Calculations with HSEsol in the unnamed code are used to find the thickness of a film with (11-20) faces at which MgZn2O3 (P3m1) has a band gap of 3.35 eV, within 0.02 eV. Before these calculations, the structures were relaxed with PBE. The available settings are limited to 4.9, 6.5, 8.2 and 9.8 Å.

The first run, at 8.2 Å, gives 3.20 eV. A second run at 9.8 Å is needed, because the first value is too low and one run gives no direction. It yields 3.12 eV. The search is reversed after a step in the wrong direction, and 4.9 Å is calculated next, giving 3.44 eV. The target is enclosed by the runs at 4.9 Å and 8.2 Å, so 6.5 Å is calculated next and gives 3.36 eV. This lies within the tolerance of the target, and the search is stopped here.